Searching crystals of space group Fm-3m for a target maximum zone-centre phonon frequency without LO shift

The task is to find, among 14 crystals of space group Fm-3m, a crystal with a maximum zone-centre phonon frequency without LO shift of 414.8 cm⁻¹, within 20.0 cm⁻¹. Each candidate is calculated in turn with PBEsol in SIESTA.

The table below lists the mean nearest-neighbour distance for every candidate, taken from earlier calculations.

```
candidate  mean nearest-neighbour distance (Å)
Ba2TaRuO6                                2.168
Ba2ZrHfO6                                2.255
Li3Zn                                    2.715
Ba2YTaO6                                 2.211
Ba2YNbO6                                 2.211
Ba2TaAlO6                                2.145
Rb2NbCl6                                 2.635
Ba2YBiO6                                 2.312
Cs2TaNbO6                                2.215
LiAg7                                    2.854
Ba2ZrTiO6                                2.173
SrZr2PbO6                                2.241
Li3Ga                                    2.734
Na2PdF6                                  2.098
```

We let earlier results for crystals of space group Fm-3m guide the choice. In those, the ones with a larger mean nearest-neighbour distance mostly have a lower maximum zone-centre phonon frequency without LO shift.

The search begins with SrZr2PbO6, which gives 847.8 cm⁻¹. Since the result is above the target, we pick a crystal with a larger mean nearest-neighbour distance, namely LiAg7 (2.854 Å). It gives 317.5 cm⁻¹. Linear estimate from the last two results: a mean nearest-neighbour distance of about 2.742 Å. The nearest remaining candidate is Li3Ga, with 2.734 Å, and it gives 411.5 cm⁻¹. That matches the target of 414.8 cm⁻¹, so this is the crystal we were looking for, found after three runs.